Dependence of the volume per atom of LiCr2InF8 (I422) on biaxial strain in the (001) plane

At what biaxial strain in the (001) plane does the volume per atom of LiCr2InF8 (I422) come to 12.16 Å³, within 0.04 Å³? Calculations with CHGNet 0.3.0 in the chgnet package answer this. The computed data cover only the settings -2.4, -1.2, 0, +1.2 and +2.4 %.

Run one, at 0 %, gives 12.44 Å³. With the current value too high, the search moves to -1.2 %, because stretching a crystal usually gives it more volume. This setting gives 12.23 Å³. The last step went the right way but not far enough, so -2.4 % is next, giving 12.03 Å³. Neither -2.4 % nor -1.2 %, adjacent among the available settings, gives a result within the tolerance of the target value, although the target of 12.16 Å³ lies between them. The best available is -1.2 %, at 12.23 Å³. The straight line joining the two results meets the target at about -1.6 %.